The target is a band gap of 0.20 eV ± 0.02 eV. Among 10 crystals of space group Cm, candidates are calculated one by one using revTPSS (VASP 6.6.1). Crystal structures were relaxed beforehand with PBE+D3(BJ).

The following table lists the known mean atomic mass of each candidate.

| candidate | mean atomic mass (u) |
|---|---|
| Zr2Se3S | 75.2 |
| Ga3In3Te2Se4 | 93.7 |
| ReMo3TeS7 | 68.8 |
| Bi4TeSeS4 | 117.1 |
| LaNbS4 | 60.0 |
| Bi4TeSe3S2 | 126.5 |
| Sb3AsTe3Se3 | 106.0 |
| Bi4TeSe2S3 | 121.8 |
| ScSb3Te3Se3 | 103.0 |
| ReMo2S6 | 63.4 |

Candidates are ordered using a trend found earlier for crystals of space group Cm, in which a higher mean atomic mass mostly goes with a larger band gap. Starting with ReMo2S6, the band gap is 0.00 eV. The result is too low. Next is a crystal with a higher mean atomic mass: Ga3In3Te2Se4, with 93.7 u. It gives 0.54 eV. The last two points, taken as linear, give a mean atomic mass of about 74.6 u for the target. The nearest remaining candidate, Zr2Se3S with 75.2 u, gives 0.19 eV. The crystal therefore matches the target of 0.20 eV within tolerance, after three runs.